The search is among 13 crystals that contain lanthanum. The target is a formation energy of -2.4106 eV/atom, within 0.1000 eV/atom. Calculations are made singly, with PBEsol in VASP 6.6.1.

Known values of mean atomic mass are given for all candidates in the following table.

```
candidate    structure  mean atomic mass (u)
LaAgO2        P6_3/mmc                  69.7
LaSbO3             R3m                  61.7
KLaHf2O6          Amm2                  63.1
La2Mg5Cd3         C222                  73.7
La3Pt3As4        I-43d                 130.2
LaYP2           P4/mmm                  72.4
LaScFe4          F-43m                  67.9
LaYCu2Sb4         P4mm                 105.2
LaGaSb2         C222_1                 113.0
La5Pb3Cl      P6_3/mcm                 150.2
Ba2La2CuO6      I4/mmm                  64.7
La8Te3Se3N4         Pm                  99.3
La4P3Te          Pm-3m                  97.0
```

Among crystals that contain lanthanum, a higher mean atomic mass has mostly been found together with a higher formation energy. The choice of candidates is guided by this.

1. The first candidate is La3Pt3As4. Its formation energy comes out as -1.0408 eV/atom.
2. This is too high. So a crystal with a lower mean atomic mass is taken next: La4P3Te, with 97.0 u. It gives -1.5434 eV/atom.
3. The value is too high. The next candidate, LaYP2, has a lower mean atomic mass (72.4 u). For it, -1.5727 eV/atom is obtained.
4. The result is too high. A lower mean atomic mass is therefore sought. LaSbO3 is chosen (61.7 u), and it gives -2.4237 eV/atom.

With LaSbO3, the target is reached: -2.4237 eV/atom. The search is complete after four runs.